Calculations with LDA in VASP 6.6.1 are used to find the biaxial strain in the (0001) plane at which SiGe9 (R3m) has a volume per atom of 21.55 Å³, within 0.06 Å³. Runs are available only at the following settings: -1.2, 0, +1.2 and +2.4 %.

The search starts at 0 %, where the result is 21.94 Å³. -1.2 % is chosen next because the value is too high and stretching a crystal usually gives it more volume. The calculation returns 21.52 Å³. The target of 21.55 Å³ is met within the tolerance after two runs.